## Picking a crystal by its maximum instantaneous d-shell moment among crystals of two elements

Target: a maximum instantaneous d-shell moment of 1.87 μB, with a tolerance of 0.05 μB, from a pool of 13 crystals of two elements. We calculate candidates one by one with PBEsol+DMFT in w2dynamics. The atoms sit where a prior r2SCAN relaxation put them. The calculations assume a paramagnet at 600 K. Earlier calculations provide the maximum lasting d-shell moment for every candidate, listed in the following table.

\begin{tabular}{lrr}
\hline
candidate & structure & max. lasting moment of a d shell (μB) \\
\hline
MnGa4 & Im-3m & 0.68 \\
FeNi3 & I4/mmm & 2.51 \\
InPd5 & R32 & 0.04 \\
VMn3 & Cu3Au type & 0.79 \\
TaPd & CsCl type & 0.03 \\
NbB & Cmcm & 0.00 \\
Pd2W & I4/mmm & 0.01 \\
Mo2O3 & R-3c & 0.00 \\
VB2 & P6/mmm & 0.13 \\
Ta2Mo3 & I4/mmm & 0.06 \\
NbO2 & I4\_1/amd & 0.04 \\
MoGe2 & I4/mmm & 0.00 \\
Pt3Rh & Cmmm & 0.26 \\
\hline
\end{tabular}

The choice follows a trend seen for crystals of two elements. Earlier results show that a larger maximum lasting d-shell moment mostly comes with a larger maximum instantaneous d-shell moment.

For Pt3Rh, the first candidate, the maximum instantaneous d-shell moment is 1.30 μB. Since that is too low, we choose VMn3, with a larger maximum lasting d-shell moment of 0.79 μB, and obtain 2.18 μB. From the last two results, a straight line gives a maximum lasting d-shell moment of about 0.60 μB. Closest among the rest is MnGa4 at 0.68 μB, which gives 2.00 μB. After three runs, the picture is this: the rule points to a maximum lasting d-shell moment somewhere from 0.26 μB to 0.68 μB, and we have no untried candidate inside that range. The nearest result came from MnGa4, with 2.00 μB.